## Which of the crystals of three elements has the wanted shear modulus

We look for a crystal among 15 crystals of three elements with a shear modulus of 118.22 GPa. A deviation of up to 5.00 GPa is accepted. Each candidate is calculated separately with UPET at the PET-OMat-S level. Earlier calculations give the mean nearest-neighbour distance of each candidate. The table below lists them.

```
candidate         mean nearest-neighbour distance (Å)
Li6ZnAg (R-3m)                                   2.77
Ga2TlAs3 (I-4m2)                                 2.55
Zn6Se5S (P31m)                                   2.43
HfVW (Imma)                                      2.78
Fe2CoPt (Pmmm)                                   2.53
Ni4Cu5Sn3 (P3m1)                                 2.59
CoNi2B3 (Cmcm)                                   1.95
NbW2Si6 (C2/m)                                   2.64
NiPtW2 (Pmmm)                                    2.63
ZnFeTe2 (P-3m1)                                  2.65
CrCd2O4 (I4/mmm)                                 2.01
Si4PbC5 (I-4)                                    1.93
La2CuAu (P4/mmm)                                 3.21
TaNbN2 (P4/mmm)                                  2.22
Hf3Ti5N4 (Amm2)                                  2.12
```

The choice is guided by earlier results for crystals of three elements. They show that a larger mean nearest-neighbour distance mostly comes with a lower shear modulus.

We start with NiPtW2. The result is 86.91 GPa. Below target. The next choice is Zn6Se5S, with a smaller mean nearest-neighbour distance of 2.43 Å. Its result is 27.45 GPa. With Zn6Se5S, the value moved away from the target. This shows that the mean nearest-neighbour distance is only a rough guide. Since the value is too low, we look for a smaller mean nearest-neighbour distance. Si4PbC5 has 1.93 Å. It gives 143.62 GPa. Drawing a straight line through the last two results gives a mean nearest-neighbour distance of about 2.04 Å. We pick CrCd2O4, whose mean nearest-neighbour distance of 2.01 Å is closest. It gives 47.07 GPa. A straight line through the last two results puts the target at a mean nearest-neighbour distance of about 1.95 Å. Of the remaining candidates, CoNi2B3 comes nearest (1.95 Å). It gives 115.31 GPa. This is the crystal the search was after. It took five runs to find it.